This search goes through 11 crystals that contain zinc to find an effective electron mass of 0.13 mₑ, within 0.01 mₑ. One candidate is calculated at a time, using PBE in Quantum ESPRESSO.

The table below gives the minimum direct gap of every candidate, taken from earlier calculations.

```
candidate     structure  minimum direct gap (eV)
Mg2Zn2TeSeS2         P1                    1.433
ZnGa2Se4            I-4                    1.387
Mg2Zn3O5           R-3m                    1.697
ZnSiN2             R-3m                    2.722
ZnCdSe2           P-4m2                    0.680
Ta2Zn2O7           C2/m                    3.577
Zn5Te2SeS2         Imm2                    0.962
ZnSiN2             P3m1                    0.667
MgZn3Te2S2         P3m1                    0.502
Cs2Zn2Br3Cl3      P-6m2                    3.511
MgZn7S8            P3m1                    2.180
```

In crystals that contain zinc, as earlier results show, the effective electron mass mostly rises with the minimum direct gap: a larger minimum direct gap goes with a larger effective electron mass. This guides the search. For a start, Zn5Te2SeS2 is taken. Its effective electron mass is 0.10 mₑ. Too low. The search moves to a larger minimum direct gap and takes ZnGa2Se4 (1.387 eV). Its result is 0.13 mₑ. That settles it: this is the crystal that was looked for.